Candidates are taken from 11 crystals of space group R-3m and calculated one by one with VASP at the PBE level, until one has a volume per atom within 0.8 Å³ of 35.0 Å³. The candidates and their known mean atomic mass:

```json
[
  {"candidate": "Ti2W3", "mean atomic mass (u)": 129.5},
  {"candidate": "LiAl5B", "mean atomic mass (u)": 21.8},
  {"candidate": "Sn2Sb3Te2", "mean atomic mass (u)": 122.6},
  {"candidate": "Hf3SnS8", "mean atomic mass (u)": 75.9},
  {"candidate": "InTe4", "mean atomic mass (u)": 125.0},
  {"candidate": "CaLa2Cd3", "mean atomic mass (u)": 109.2},
  {"candidate": "Bi6Te", "mean atomic mass (u)": 197.4},
  {"candidate": "CaPb2", "mean atomic mass (u)": 151.5},
  {"candidate": "AlBAs2", "mean atomic mass (u)": 46.9},
  {"candidate": "B6Se", "mean atomic mass (u)": 20.5},
  {"candidate": "K3TbTe2", "mean atomic mass (u)": 88.6}
]
```

In earlier results for crystals of space group R-3m, mean atomic mass and volume per atom mostly rise together: a higher mean atomic mass means a larger volume per atom. This informs which candidate is tried.

Candidate 1: Bi6Te, result 36.9 Å³.

This is too high, so a crystal with a lower mean atomic mass is next: CaPb2, with 151.5 u. It gives 34.9 Å³.

This crystal is the one that was looked for.